## The mean nearest-neighbour distance of Mo2SeS3 (single layer) as a function of strain along a shortest lattice vector under uniaxial stress

We want to find the strain along a shortest lattice vector under uniaxial stress at which Mo2SeS3 (single layer) has a mean nearest-neighbour distance of 2.401 Å, to within 0.001 Å. The calculations use Stillinger-Weber in LAMMPS 22 Jul 2025. Calculations can be done at -1.5, -0.75, 0, +0.75 and +1.5 % and at no other settings.

Starting at 0 %, we obtain 2.403 Å. We are too high at the moment. Recall that stretching a crystal usually moves its atoms apart. Following that, we try -0.75 % next, which gives 2.401 Å. This is within the tolerance, and no further runs are needed.